At what pressure is the volume per atom of ZnCd2S3 (Imm2) equal to 22.79 Å³, within 0.10 Å³? We answer with PBE runs in the unnamed code. The search is restricted to 0, 1.5, 3 and 6 GPa, since no other settings can be run.

Run 1, at 0 GPa, gives 23.91 Å³. With the value too high and given that pressure lowers the volume per atom, the search moves to 1.5 GPa. Result: 23.33 Å³. A straight line through the last two runs reaches the target at about 2.9 GPa. The nearest available setting is 3 GPa, which gives 22.82 Å³. Close enough to 22.79 Å³, within the tolerance. Done.

The complete sequence of runs is given in the table that follows.

```
pressure (GPa)  volume per atom (Å³)
0                              23.91
1.5                            23.33
3                              22.82
```